I went looking among 10 crystals of two elements for one with a maximum zone-centre phonon frequency without LO shift of 426 cm⁻¹ (tolerance 30 cm⁻¹), running Quantum ESPRESSO with LDA on one candidate after another.

For each candidate, the mean nearest-neighbour distance is known from calculations done before:

```
candidate	mean nearest-neighbour distance (Å)
AuPb2 (I4/mcm)	2.9769
YBi (rock salt)	3.0883
GaN (wurtzite)	1.9290
CdF2 (fluorite)	2.2986
RbF (rock salt)	2.7312
YHg (CsCl type)	3.1389
SrSe (rock salt)	3.0608
TiH2 (I4/mmm)	1.8809
CaTe (rock salt)	3.1042
BP (zinc blende)	1.9456
```

For crystals of two elements, previous results suggest that a larger mean nearest-neighbour distance tends to mean a lower maximum zone-centre phonon frequency without LO shift, and I picked candidates accordingly.

1. First up was TiH2, at 1394 cm⁻¹.
2. The result exceeded the target, and a candidate with a larger mean nearest-neighbour distance was chosen, YHg at 3.1389 Å. This gave 105 cm⁻¹.
3. From a linear estimate based on the last two results, the target should be near a mean nearest-neighbour distance of 2.8256 Å. The closest remaining candidate is RbF, at 2.7312 Å, which gave 173 cm⁻¹.
4. As the last result was too low, the search moved to a smaller mean nearest-neighbour distance and took CdF2 (2.2986 Å), giving 318 cm⁻¹.
5. The last two points, on a straight line, suggest a mean nearest-neighbour distance of about 1.9764 Å. Among those left, BP is nearest with 1.9456 Å. It came out at 820 cm⁻¹.

I've now made five runs in total and found no crystal that fits. Given the rule I followed in choosing candidates, the results point to a mean nearest-neighbour distance somewhere from 1.9456 Å to 2.2986 Å, yet no remaining candidate sits in that interval. CdF2 came nearest, with 318 cm⁻¹.